In this section I look for the biaxial strain in the (100) plane that brings the mean nearest-neighbour distance of Hf2S3O (P2_1) to 2.2734 Å, within 0.0004 Å, with calculations done in CP2K at the PBE level. Only the settings -2.4, -1.6, -0.8 and 0 % were available for the runs.

The first run, at 0 %, gives 2.2821 Å.

It is known that stretching a crystal usually moves its atoms apart. As the current value was too high, this pointed towards -0.8 %, and that run returned 2.2792 Å.

From a linear estimate based on the last two runs, the target should be reached at about -2.40 %. Running at the nearest available setting, -2.4 %, gives 2.2733 Å.

This value is sufficiently close to the target, and so no further runs were needed.